I wanted to know at which biaxial strain in the (0001) plane the mean nearest-neighbour distance of ZnS (P6_3mc) reaches 2.3272 Å, within 0.0010 Å. I answered this with calculations using PBE in GPAW. The answer has to come from runs at -2.25, -1.5, -0.75 and 0 %, as I cannot run at any other setting.

A first calculation at 0 % gives 2.3552 Å. So far the value is too high. Since stretching a crystal usually moves its atoms apart, I moved to -0.75 %, which gives 2.3455 Å.

A straight line through the two latest runs points to about -2.16 %. The nearest available setting is -2.25 %, where I obtained 2.3272 Å. With this result the search is finished, after three runs in total.